Finding the strain along [001] under uniaxial stress at which CdO (rock salt) attains a chosen maximum zone-centre phonon frequency without LO shift

The aim here is to find at which strain along [001] under uniaxial stress the maximum zone-centre phonon frequency without LO shift of CdO (rock salt) comes to 277.39 cm⁻¹, within 1.00 cm⁻¹. I answer this with r2SCAN calculations in VASP. Calculations can be carried out only at the following settings: 0, +0.75, +1.5 and +2.25 %.

The initial calculation at +2.25 % resulted in 289.62 cm⁻¹. Starting from an extreme setting gave a value that was too high. With every remaining setting on one side, +1.5 % was tried next, and the result was 283.37 cm⁻¹. From a linear estimate through the last two points, the target should lie at roughly +0.78 %. I chose +0.75 % as the nearest available setting, which gave 276.74 cm⁻¹. This is close enough to 277.39 cm⁻¹ to fall within the tolerance, so no further runs were needed.

The runs discussed so far are summarised below, in the order in which I made them.

| strain (%) | max. phonon at Γ, no LO shift (cm⁻¹) |
|---|---|
| 2.25 | 289.62 |
| 1.5 | 283.37 |
| 0.75 | 276.74 |